### The biaxial strain in the (110) plane required for a chosen volume per atom in Cs2SnCl6 (Fm-3m)

In this exercise, the biaxial strain in the (110) plane is varied until the volume per atom of Cs2SnCl6 (Fm-3m) equals 33.4 Å³ within 0.1 Å³. The values are calculated with PBE using the unnamed code. Calculations are available only at the following settings: -3, -2, -1 and 0 %.

At 0 %, the initial run gives 34.6 Å³. We know from physics that stretching a crystal usually gives it more volume. With the present value too high, the appropriate next setting is -2 %, and the calculation there gives 33.8 Å³.

A straight line through the last two runs reaches the target at about -3.0 %. The nearest available setting is -3 %, which gives 33.4 Å³. The result therefore meets the target within the tolerance. In total, three runs were needed.